Let's find which biaxial strain in the (100) plane brings the band gap of Ga3InP4 (Cm) to 0.6 eV, within 0.1 eV. The calculations use PBEsol in ABINIT. We can only run the calculation at a fixed set of settings, namely 0, +1.2, +2.4 and +3.6 %.

We start at 0 % and get 1.1 eV. So the opening run was at the edge of the range, and it gave too high a value. There is no room to go further out, which means every remaining candidate is on one side. We take +2.4 % next and get 0.8 eV. Using a straight line through the two latest runs, we'd expect the target at about +4.0 %. We run the nearest setting, +3.6 %, and get 0.6 eV. This is close enough to the target of 0.6 eV, and we can stop.

To keep track, the table below lists every run so far in the order it was carried out.

```
strain (%),band gap (eV)
0,1.1
2.4,0.8
3.6,0.6
```